### Finding the pressure at which Cd4SeS3 (Cm) reaches a target density

At which pressure does the density of Cd4SeS3 (Cm) reach 5.307 g/cm³, within 0.020 g/cm³? We answer this with PBE calculations in GPAW. Only a fixed set of settings can be used. These are 0, 2, 4 and 6 GPa.

We start at 0 GPa. The result is 4.843 g/cm³.
The last run gives a value that is too low. The next setting follows from the fact that pressure raises the density. It is 4 GPa, and it gives 5.176 g/cm³.
By a straight line through the last two runs, the target lies near 5.6 GPa. The nearest setting is 6 GPa. It yields 5.320 g/cm³.
It is within the tolerance. So three runs were enough to reach the target.